This search looked for a Fermi velocity of 10.64 ×10⁵ m/s, within 0.30 ×10⁵ m/s, among 16 crystals that contain silver. The Fermi velocity was computed candidate by candidate with PBE in GPAW. Before these calculations, the structures were relaxed with PBEsol. Each candidate's mean atomic mass was available in advance and is tabulated here.

| candidate | structure | mean atomic mass (u) |
|---|---|---|
| CoAg | R-3m | 83.40 |
| ZrAg | P4/nmm | 99.55 |
| AgAu | R-3m | 152.42 |
| AgPt | NiAs type | 151.48 |
| InAg2 | R-3m | 110.19 |
| AlCuAgPt | Pmmm | 98.37 |
| AgW | Cmme | 145.86 |
| NbAg | Cmmm | 100.39 |
| AgMo | Cmme | 101.91 |
| AgAu2Ge | P-6m2 | 143.61 |
| CuAgSn2 | P-3m1 | 102.21 |
| AgAu2Sb | P-6m2 | 155.89 |
| Mg2AgPt | P4/mmm | 87.89 |
| AgSn | R-3m | 113.29 |
| AgInTe2 | R3m | 119.47 |
| InAg | Imma | 111.34 |

The choice of candidates followed a trend seen in earlier results for crystals that contain silver: where the mean atomic mass was higher, the Fermi velocity was mostly higher as well.

The search began with InAg2, which gave 11.53 ×10⁵ m/s. Since the value exceeded the target, CuAgSn2 was chosen for its lower mean atomic mass of 102.21 u. Its result was 10.57 ×10⁵ m/s. This was the crystal sought, and the search for 10.64 ×10⁵ m/s ended after two runs.